The density of Al6Co2Ni3Cu (Cm) is to be brought to 6.001 g/cm³, within 0.006 g/cm³, by a suitable choice of strain along [001] under uniaxial stress. The calculations use PBE in VASP 6.6.1. Only the settings -4.5, -3, -1.5 and 0 % are available for runs.

The result of the first run, at −4.5 %, is 6.034 g/cm³. It is known that stretching a crystal usually lowers its density. As the value obtained so far is too high, the search moves to −1.5 %, and the result there is 5.959 g/cm³.

Drawing a straight line through the two latest points puts the target at roughly −3.2 %. At −3 %, the nearest available setting, the result is 5.997 g/cm³. This meets the target of 6.001 g/cm³ within the tolerance, and no further runs are needed.